# Searching among crystals that contain sodium for a target volume per atom

The search covers 14 crystals that contain sodium, of which one with a volume per atom of 28.036 Å³, to within 0.600 Å³, is required. Each candidate is calculated individually with PBEsol in Quantum ESPRESSO. The mean atomic mass of each candidate, already known, is listed in the following table.

| candidate | structure | mean atomic mass (u) |
|---|---|---|
| BaNaNbBiO6 | F-43m | 55.82 |
| Na2LiScF6 | Fm-3m | 21.19 |
| NaLi7O4 | Cm | 11.30 |
| NaBr | CsCl type | 51.45 |
| NaTlO | P4/nmm | 81.12 |
| Na2V3TeS6 | P-62m | 43.23 |
| NaNbSe2 | P6_3/mmc | 68.46 |
| Na2NbSbO6 | P4/mmm | 35.66 |
| Rb2NaRhF6 | Fm-3m | 41.08 |
| NaLiFe2F6 | Amm2 | 25.56 |
| NaFeO2 | P4_12_12 | 27.71 |
| NaLiMoSnO6 | R3 | 34.06 |
| NaSnN | P6_3mc | 51.90 |
| NaAlTe2 | I4/mcm | 76.29 |

Previous results for crystals that contain sodium indicate that the volume per atom is mostly larger where the mean atomic mass is higher. This relation informs the selection.

1. For NaFeO2, the first candidate, the calculation yields 14.032 Å³.
2. Since the value falls short of the target, the next candidate should have a higher mean atomic mass. The choice falls on NaAlTe2 (76.29 u), which gives 27.934 Å³.

With this value, the crystal meets the target of 28.036 Å³ and the search is complete after two runs.